Search among crystals of space group Pmn2_1 that contain tin for a target longitudinal speed of sound

Target: a longitudinal speed of sound of 3.70 km/s, within 0.04 km/s. Candidates: 9 crystals of space group Pmn2_1 that contain tin. Each is calculated in turn with PET-MAD-S 1.6 in UPET.

From earlier calculations, the candidates have the following values of mean nearest-neighbour distance.

```
candidate  mean nearest-neighbour distance (Å)
ZrTiSn2                                  2.822
CuAg2Sn                                  2.825
Ag3Au3Sn2                                2.888
Ag2PdSn                                  2.846
Pd2GeSn                                  2.582
Ag2SiSn                                  2.693
CuAgPdSn                                 2.773
Pd2SiSn                                  2.539
ZnAg2SnS4                                2.398
```

For crystals of space group Pmn2_1 that contain tin, earlier results indicate that the longitudinal speed of sound is mostly lower where the mean nearest-neighbour distance is larger. The search uses this to decide which candidate to try.

The search starts with ZrTiSn2. The result is 4.74 km/s.

Too high. Next is a crystal with a larger mean nearest-neighbour distance, Ag3Au3Sn2 at 2.888 Å. Result: 2.90 km/s.

The last two results, joined by a straight line, point to a mean nearest-neighbour distance of about 2.859 Å. Ag2PdSn, at 2.846 Å, is the closest left. It gives 3.67 km/s.

That matches 3.70 km/s. Search done after three runs.